The target is an in-plane stress of 0.903 GPa ± 0.200 GPa for Ba2CuClO2 (R-3m). The required biaxial strain in the (0001) plane is found from PBEsol runs in SIESTA. The accessible settings are restricted to -2, -1, +1 and +2 %.

Starting at +2 % gives 1.606 GPa.

The current value is too high, and more stretching needs more tensile stress. The search therefore moves to −1 %, with −0.840 GPa.

The linear estimate is about +1.1 %. Its nearest available setting, +1 %, returns 0.794 GPa.

This meets the target of 0.903 GPa within tolerance, ending the search after three runs.